**Searching among crystals that contain tellurium for a chosen density**

Which of 11 crystals that contain tellurium has a density of 8.3 g/cm³, within 0.1 g/cm³? The density is calculated with r2SCAN in VASP 6.6.1, one candidate at a time. The candidates are listed below together with their mean atomic mass, which is known beforehand.

```
candidate           mean atomic mass (u)
HgTe (rock salt)                     164
HgTe (P3_121)                        164
NbTe4 (P4/mcc)                       121
BeTe (P6_3/mmc)                       68
YTe (rock salt)                      108
HgTe (P6_3/mmc)                      164
PbTe (wurtzite)                      167
BeTe (rock salt)                      68
MoTe2 (P-3m1)                        117
BiTe3 (Cu3Au type)                   148
BeTe (zinc blende)                    68
```

In crystals that contain tellurium, as earlier calculations show, a higher mean atomic mass mostly coincides with a higher density. The search takes this tendency as its guide.

The first calculation, for MoTe2, yields 7.0 g/cm³. The last result lies below the target, which points to a crystal with a higher mean atomic mass. BiTe3, at 148 u, produces 8.3 g/cm³. This crystal is therefore the one sought, and the search ends here.